## On the strain along [0001] under uniaxial stress required for a chosen uniaxial stress in SrTiSnPbO6 (R3m)

The aim is to find the strain along [0001] under uniaxial stress at which SrTiSnPbO6 (R3m) has a uniaxial stress of −1.833 GPa, to within 0.200 GPa. Each run uses PBE in VASP. Calculations are available only at -1.5, -0.75, +0.75 and +1.5 %.

Run one is made at +0.75 % and gives 1.401 GPa. The current result is too high, and more stretching needs more tensile stress. This points to −0.75 % as the next setting. The run there gives −1.403 GPa.

The value moved toward the target without reaching it, so the search continues to −1.5 %. There the result is −2.618 GPa. The results for −1.5 % and −0.75 %, two neighbouring settings, enclose the target of −1.833 GPa, yet neither is within the tolerance. No setting is found. The best available is −0.75 %, with −1.403 GPa. Linear interpolation between the two suggests about −1.02 %.